We look for the share of N replaced by O at which Si3N4 (P6_3/m) has a maximum gap near the Fermi level of 4.32 eV. A deviation of up to 0.02 eV is accepted. Each run is a PBE+D3(BJ) calculation with GPAW 26.7.0. Before these calculations, all structures had been relaxed with PBEsol. The list of possible settings is fixed: 0, 3.12, 6.25 and 12.5 %. Runs at other settings are not possible.

The first run, at 6.25 %, gives 3.99 eV.

The value is below the target. To find the direction, a second run is made at 3.12 %. The result is 4.18 eV.

A straight line through the last two points hits the target near 0.8 %. Running at 0 %, the closest setting, gives 4.31 eV.

That is close enough to 4.32 eV. We stop after three runs.